Finding a desired density of states near the Fermi level among crystals that contain iridium

This search covers 13 crystals that contain iridium. We seek a density of states near the Fermi level of 0.93 states/eV per atom within 0.03 states/eV per atom. Each candidate is calculated in turn with PBE in VASP 6.6.1. Before these calculations, all structures had been relaxed with PBEsol.

We already know the mean atomic mass of all candidates. The table shows it.

| candidate | structure | mean atomic mass (u) |
|---|---|---|
| Co7Ir | P-6m2 | 75.6 |
| Ir3Mo3SiGe2 | P-6 | 115.3 |
| Ir3Ru4 | R-3m | 140.1 |
| IrRuSi4 | P4/mmm | 67.6 |
| CoNiIrSi6 | Imm2 | 53.2 |
| FeIrTeC | Pmn2_1 | 96.9 |
| IrRu | P-3m1 | 146.6 |
| PtRhIr2 | P4/mmm | 170.6 |
| NiPd2IrGe2 | P-6m2 | 101.5 |
| AlInIr4B4 | C2/m | 95.4 |
| Al4Co2NiIr | Pmmm | 59.6 |
| Ni3IrSi3Ge | Pm | 65.6 |
| NiIrGe2 | P2_1/m | 99.0 |

For crystals that contain iridium, mean atomic mass and density of states near the Fermi level mostly rise together in earlier results. A higher mean atomic mass therefore suggests a higher density of states near the Fermi level. For Al4Co2NiIr, the first candidate, the density of states near the Fermi level is 0.42 states/eV per atom. Below the target, the search moves to a higher mean atomic mass and takes Ir3Mo3SiGe2 (115.3 u). This gives 0.92 states/eV per atom. The result is close enough to 0.93 states/eV per atom, so this is the crystal looked for.